Using Quantum ESPRESSO with PBE, candidates from 12 crystals that contain sulfur are calculated one by one until the minimum direct gap matches 1.9 eV within 0.1 eV. The crystal structures were relaxed beforehand with PBEsol, a different method from the one used for these values. For every candidate, the mean atomic mass is already available:

```
candidate	structure	mean atomic mass (u)
GaAgHg2S4	Pmn2_1	88
YAlS3	R32	42
Pb3Se2S	P-3m1	135
Pb4TeSe2S	C2/m	143
Pb5Se4S	I4/mmm	138
Pb4Te2SeS	P2/m	149
TlBiS2	R-3m	119
Zr3HfS8	P-4m2	59
Zn3CdS4	Pm	55
Cd2HgSeS2	Imm2	95
Cd2SeS	P6_3mc	84
TiSO5	Pnma	23
```

Earlier results for crystals that contain sulfur show that those with a higher mean atomic mass mostly have a smaller minimum direct gap, and this guides the choice.

Starting with TlBiS2, the result is 0.3 eV. Too low. A lower mean atomic mass is needed, so TiSO5 (23 u) is next, giving 2.2 eV. Drawing a straight line through the last two results gives a mean atomic mass of about 38 u. The closest remaining candidate is YAlS3, at 42 u, which gives 1.9 eV. Here the search ends, since this is the crystal we wanted.